We want to find the biaxial strain in the (0001) plane at which PtSnS4 (P3m1) has a minimum direct gap of 1.55 eV, give or take 0.01 eV. To find it, we run rev-vdW-DF2 in CP2K 2026.2. Runs exist for -3, -2, -1 and 0 %. Those are the only settings we can pick from.

We start at -2 % and get 1.46 eV.

That's under the target, and a single run doesn't show the direction. So we try -1 %, and that gives 1.39 eV.

A straight line through the last two results hits the target at roughly -3.3 %. The nearest setting to that is -3 %, which gives 1.55 eV.

Since this is within the tolerance of the target value, there is no need for another run.